We search for the strain along [001] under uniaxial stress that brings the band gap of Cd5Te2SeS2 (I-4m2) to 0.64 eV within 0.01 eV, using AM05 in SIESTA. Runs are available at -2.4, -1.2, 0, +1.2 and +2.4 % and at no other setting.

Our first run uses 0 % and returns 0.57 eV. Since the value falls short of the target and one run gives no direction, we add a run at +1.2 %. It returns 0.53 eV.

The linear estimate from the last two runs points to about −2.1 %, so we run at −2.4 %, the closest available setting. It yields 0.64 eV. The result lies within the tolerance, which ends the search after three runs.